Which of these 12 crystals of space group Cmmm has a Debye temperature of 503.49 K, within 10.00 K? We find out by calculating one candidate after another with PET-OMAD-S in UPET.

Known beforehand, the mean atomic mass of the candidates:

| candidate | mean atomic mass (u) |
|---|---|
| ScHfNi4Si4 | 57 |
| W2MoO9 | 51 |
| Ta2NbW3 | 168 |
| Si3SnO8 | 28 |
| NbMo | 94 |
| W2MoS6O3 | 59 |
| BaLaAl8 | 49 |
| TiNbSi2 | 49 |
| NbWO4 | 57 |
| TaMo | 138 |
| WSnO4 | 61 |
| VMo | 73 |

Among crystals of space group Cmmm, a higher mean atomic mass has mostly gone with a lower Debye temperature in earlier results, so the search uses that.

Starting with Ta2NbW3, we get a Debye temperature of 260.60 K. Since that is too low, we pick a crystal with a lower mean atomic mass, namely NbMo at 94 u. It gives 327.32 K. Too low. So next a crystal with a lower mean atomic mass: W2MoO9, whose mean atomic mass is 51 u. It gives 587.79 K. A straight line through the last two results puts the target at a mean atomic mass of about 65 u. Of the candidates left, WSnO4 comes nearest, at 61 u, and gives 496.57 K. That matches the target of 503.49 K, so this crystal is the one, found after four runs.